**Dependence of the maximum zone-centre phonon frequency without LO shift of Cu2Te (antifluorite) on the pressure**

The question here is which pressure gives Cu2Te (antifluorite) a maximum zone-centre phonon frequency without LO shift of 128.86 cm⁻¹, within 3.00 cm⁻¹. It is answered by a series of PBE calculations in VASP 6.6.1. Calculations are available only at the settings 0, 3, 6 and 9 GPa.

The first run, at 0 GPa, gives 104.10 cm⁻¹. The result of the first run, made at an end of the range, is too low. Only settings on one side are left, and 3 GPa comes next, giving 122.86 cm⁻¹. A further step in the same direction is needed, as the target was not yet reached. At 6 GPa, the result is 139.08 cm⁻¹. The search ends without a suitable setting. The target of 128.86 cm⁻¹ falls between the results for the neighbouring settings 3 GPa and 6 GPa, yet both lie outside the tolerance. The nearest result is that of 3 GPa, at 122.86 cm⁻¹, and linear interpolation places the target at about 4.1 GPa.